Calculations with LDA in Quantum ESPRESSO 7.5 are used to find the pressure at which the lattice parameter a of AlRh (CsCl type) matches 2.921 Å, with a tolerance of 0.002 Å. Runs were possible at 0, 2.5, 5, 7.5 and 10 GPa only, and the discussion below is confined to these settings.

Beginning at 0 GPa, the first run returns 2.951 Å. At 5 GPa, the calculation gives 2.930 Å. This setting was selected because the preceding value was too high and because pressure usually shortens the lattice parameters. Drawing a straight line through the two most recent results, the target would be met at approximately 7.1 GPa. The calculation is therefore made at 7.5 GPa, the nearest available setting, and gives 2.920 Å. This lies within the tolerance, and the search therefore ends after three runs.